At what share of S replaced by N does the shear modulus of ScS (rock salt) reach 161 GPa, to within 5 GPa? This question is addressed here by calculations with PET-OMAD-S in UPET 0.3.1. The set of settings at which calculations were possible is limited to 0, 25, 75 and 100 %.

At 0 %, the initial run yields 58 GPa. A value that is too low at an extreme setting leaves only one direction open. Accordingly, 75 % was examined next, and it gave 135 GPa. The last step moved the value in the right direction but not far enough, so the next calculation goes further, to 100 %. It gives 162 GPa. The target is thus reached within the tolerance, and the search ends here. The runs, when interpolated, suggest that the value would equal 161 GPa exactly at about 99.1 %.